# Which biaxial strain in the (001) plane gives Cs2Pt3Se2S2 (Fmm2) the wanted minimum direct gap

Question: at which biaxial strain in the (001) plane does the minimum direct gap of Cs2Pt3Se2S2 (Fmm2) reach 2.536 eV, within 0.004 eV? Answered by calculations with HSE06@PBE in GPAW. Structures: relaxed with PBEsol before these calculations. Only the following settings are open for runs: -2, -1, 0, +1 and +2 %.

Initial setting 0 %. Result: 2.516 eV.

Result too low, direction unknown from one point. Run at -1 % gives 2.494 eV.

The last two runs, joined by a straight line, put the target near +0.9 %. At +1 %, the nearest setting, the result is 2.537 eV.

That meets the target 2.536 eV within tolerance. Search stopped after three runs.